### The band gap of crystals of two elements and the search for a prescribed value

One of 9 crystals of two elements with a band gap of 6.53 eV, within a tolerance of 0.20 eV, is sought. The candidates are calculated in turn with DD-RSH-CAM, using VASP 6.6.1. Relaxation of the crystal structures had been carried out with r2SCAN before the present calculations were made. Values of the mean atomic mass, known beforehand for every candidate, are collected in the following table.

| candidate | mean atomic mass (u) |
|---|---|
| Ga2Te5 (I4/m) | 111.1 |
| BeTe (zinc blende) | 68.3 |
| AlSb (wurtzite) | 74.4 |
| AlSb (zinc blende) | 74.4 |
| SiC (zinc blende) | 20.0 |
| Sc2O3 (C2/m) | 27.6 |
| CdF2 (fluorite) | 50.1 |
| MgTe (R3m) | 76.0 |
| GeSe2 (I-42d) | 76.9 |

The choice is guided by a trend seen in earlier results for crystals of two elements: among them, a higher mean atomic mass mostly goes with a smaller band gap.

The search begins with GeSe2, and its band gap is found to be 2.84 eV.

This result is too low, so a crystal with a lower mean atomic mass is taken next: CdF2, with a mean atomic mass of 50.1 u. It gives 8.21 eV.

From a straight line through the two most recent results, a mean atomic mass of about 58.5 u is expected to meet the target. The next candidate is BeTe, whose mean atomic mass of 68.3 u comes closest, and the result is 2.94 eV.

It is expected, on the evidence of the completed runs and of the search rule, that the wanted crystal has a mean atomic mass between 50.1 u and 68.3 u. No untried candidate is found in this interval, so the search ends here. Of the crystals computed, CdF2 came closest, with 8.21 eV.